For HfN (rock salt), the question is what share of Hf replaced by Zr gives a volume per atom of 11.87 Å³, within 0.02 Å³. Runs at different settings were calculated in Quantum ESPRESSO 7.5 with PBE. It should be kept in mind that runs are possible only at 0, 33.3, 66.7 and 100 %.

The value at 100 %, the first setting tried, is 12.13 Å³.

Since the first result was too high and it came from the setting at the very end of the range, the search had to move in the only direction left. This led to 33.3 %, which gave 11.87 Å³.

The result is within the tolerance, so the search is complete after two runs.